# Finding the biaxial strain in the (110) plane for a target volume per atom in BaNiPdAs2 (I-4m2)

At which biaxial strain in the (110) plane does the volume per atom of BaNiPdAs2 (I-4m2) come to 21.46 Å³, within 0.02 Å³? This is answered with calculations in MACE 0.3.16, using MACE-MPA-0. The only settings that can be computed are -1, -0.5, 0, +0.5 and +1 %.

The first run is at -0.5 %. It gives 21.50 Å³. The last value was too high. It is known that stretching a crystal usually gives it more volume. We therefore try -1 %. With this setting the result is 21.41 Å³. Settings -1 % and -0.5 % sit next to each other in the range. Their results bracket the target of 21.46 Å³. Yet both are outside the tolerance. We report -0.5 % as the closest, with 21.50 Å³. A linear estimate between them gives about -0.72 %.